### Search over biaxial strain in the (010) plane for a prescribed band gap of Zn2Sn2AsP3 (C2)

Objective: find the biaxial strain in the (010) plane at which the band gap of Zn2Sn2AsP3 (C2) reaches 1.282 eV within 0.007 eV. Each run is a GLLB-SC calculation in GPAW 26.7.0. The crystal structures were relaxed beforehand with PBEsol. Runs are available only at the following settings: -1, 0, +1 and +2 %.

First run: setting +1 %, result 1.183 eV.

Since the value falls short of the target and a single point gives no slope, a run at -1 % follows. Result: 1.303 eV.

With the target between the values at -1 % and +1 %, the setting 0 % is tried. It gives 1.285 eV.

This meets the target within the tolerance, which concludes the search.

The exact target value of 1.282 eV lies at about +0.03 %, according to interpolation between runs.